The strain along [0001] under uniaxial stress giving ZnCdSeS (P3m1) a band gap of 0.552 eV (within 0.008 eV) is sought. Each run uses LDA in CP2K. Runs are available only at -2.4, -1.6, -0.8 and 0 %.

Run 1, at 0 %: 0.489 eV. Result of the first run is below the target. That run already sat at the limit of the range, so the search can only move one way. -0.8 % gives 0.529 eV. From a linear fit to the last two runs, target near -1.26 %. Closest setting -1.6 % gives 0.570 eV. The two neighbouring settings -1.6 % and -0.8 % bracket the target of 0.552 eV, yet both results are outside the tolerance, so the search stops here. Nearest result: 0.570 eV, for -1.6 %. Linear estimate of where the target would be reached: -1.25 %.